Among 12 crystals of three elements, I looked for one with a formation energy of −1.35 eV/atom, within 0.08 eV/atom, calculating one at a time with PBEsol in Quantum ESPRESSO.

Earlier calculations already give the mean nearest-neighbour distance of every candidate, listed below.

\begin{tabular}{lr}
\hline
candidate & mean nearest-neighbour distance (Å) \\
\hline
Mg2HgS3 (P3m1) & 2.4625 \\
Sc2ZnPb (P4/mmm) & 2.9455 \\
Nb6InCd (Pm-3) & 2.6908 \\
KZnSb (P6\_3mc) & 2.8785 \\
MgCd7Se8 (P3m1) & 2.6243 \\
Mn3Zn12Fe (Im-3m) & 2.6199 \\
Sc3Ga2N5 (Immm) & 2.1478 \\
Hf2TiN3 (C2/m) & 2.1676 \\
TiTaCu2 (Pmmm) & 2.6676 \\
Hf2SO (P-6m2) & 2.4125 \\
NaScF4 (R-3m) & 2.1218 \\
Mn3NiAs (P4/mmm) & 2.3595 \\
\hline
\end{tabular}

The guide here was a trend from earlier results for crystals of three elements, in which a larger mean nearest-neighbour distance mostly comes with a higher formation energy.

1. Starting with NaScF4, I got a formation energy of −3.55 eV/atom.
2. With the result too low, MgCd7Se8 came next because of its larger mean nearest-neighbour distance (2.6243 Å). It gave −0.64 eV/atom.
3. Going by a straight line through the last two results, a mean nearest-neighbour distance of about 2.5017 Å should hit the target. That made Mg2HgS3, with 2.4625 Å, the next choice, and it gave −1.00 eV/atom.
4. Drawing a straight line through the last two points suggests a mean nearest-neighbour distance of roughly 2.3052 Å. The closest remaining candidate is Mn3NiAs, at 2.3595 Å, which gave 0.80 eV/atom.
5. Contrary to the rule of thumb, Mn3NiAs ended up further from the target, so other things besides the mean nearest-neighbour distance matter too. With the result too high, Sc3Ga2N5 came next because of its smaller mean nearest-neighbour distance (2.1478 Å). It gave −1.32 eV/atom.

Since this is within the tolerance, this crystal is the answer, found after five runs.